Which crystal has a work function of 4.414 eV, within 0.030 eV? There are 13 films that contain silicon to choose from. We calculate the work function for one at a time, with PBEsol in the unnamed code. Earlier calculations give the mean nearest-neighbour distance of each candidate. They are listed below.

| candidate | crystal structure | film | mean nearest-neighbour distance (Å) |
|---|---|---|---|
| TiNbSi4(010) | Amm2 | 7.0 Å | 2.466 |
| Rh2SiGe(010) | Pmc2_1 | 19.3 Å | 2.385 |
| CoNiSi2(010) | Pmc2_1 | 11.5 Å | 2.234 |
| Co2Si(100) | Pnma | 9.6 Å | 2.276 |
| HfCoNiSi2(010) | C2/m | 7.4 Å | 2.313 |
| BaSi(100) | Cmcm | 12.3 Å | 2.877 |
| CoNiSi4(11-20) | R-3m | 5.7 Å | 2.288 |
| Hf13Ta2Si10(101) | – | 8 Å, Ta at the surface | 2.583 |
| HfPtSi(001) | Pnma | 7.5 Å | 2.541 |
| MoSi2(110) | I4/mmm | 13.5 Å | 2.550 |
| W2MoSi5Ge(010) | Cm | 9.1 Å | 2.531 |
| Co2NiSi6(100) | I4/mmm | 7.5 Å | 2.292 |
| PtIrSiGe(010) | Pmc2_1 | 18.2 Å | 2.418 |

To choose, we look at earlier results for films that contain silicon. There, a smaller work function mostly goes with a larger mean nearest-neighbour distance. Start with HfPtSi(001). Its work function is 4.079 eV. The value is below the target. The next candidate should have a smaller mean nearest-neighbour distance. We take PtIrSiGe(010), whose mean nearest-neighbour distance is 2.418 Å. The result is 4.928 eV. Draw a straight line through the last two points. It meets the target near a mean nearest-neighbour distance of 2.492 Å. The closest remaining candidate is TiNbSi4(010) (2.466 Å). The result is 4.610 eV. By a linear estimate, the target needs a mean nearest-neighbour distance of about 2.496 Å. The nearest crystal left is W2MoSi5Ge(010), with 2.531 Å. Its value is 4.424 eV. This is the crystal sought. We found it after four runs.